We search 14 crystals that contain oxygen for one with a minimum direct gap of 3.63 eV (to within 0.20 eV), calculating candidates one by one with MS2 in GPAW 26.7.0.

For each candidate, the mean nearest-neighbour distance is already known from earlier calculations:

```
candidate         structure  mean nearest-neighbour distance (Å)
Al4CN2O               I-42m                                 1.91
SiO2                 P3_221                                 1.63
LuAgO2                 R-3m                                 2.10
GeO2                 P3_121                                 1.77
TiSiO4                 Cmmm                                 1.83
HfSnO3     cubic perovskite                                 2.23
SnPbO3     cubic perovskite                                 2.20
GaCuO2             P6_3/mmc                                 1.90
CdSO4                   I-4                                 1.60
LiRhO2                 R-3m                                 2.10
Ca3SiO                Pm-3m                                 2.55
SnSiO4                 Cmmm                                 1.84
CsClO3                  R3m                                 1.86
GeO2               P4_12_12                                 1.77
```

We are guided by a trend from earlier results for crystals that contain oxygen: a larger mean nearest-neighbour distance mostly comes with a smaller minimum direct gap.

Starting with SiO2, we obtain a minimum direct gap of 6.53 eV. The value is above the target. The next candidate should have a larger mean nearest-neighbour distance. LuAgO2 has 2.10 Å, and it gives 2.95 eV. Since the value falls short, we try Al4CN2O, whose mean nearest-neighbour distance is smaller at 1.91 Å. It gives 2.81 eV. Against expectation, Al4CN2O moved the result away from the target. The mean nearest-neighbour distance is clearly only part of the picture, and we continue. Since the value falls short, we try GeO2 (P3_121), whose mean nearest-neighbour distance is smaller at 1.77 Å. It gives 3.69 eV. With this result the crystal meets the target of 3.63 eV, and we stop after four runs.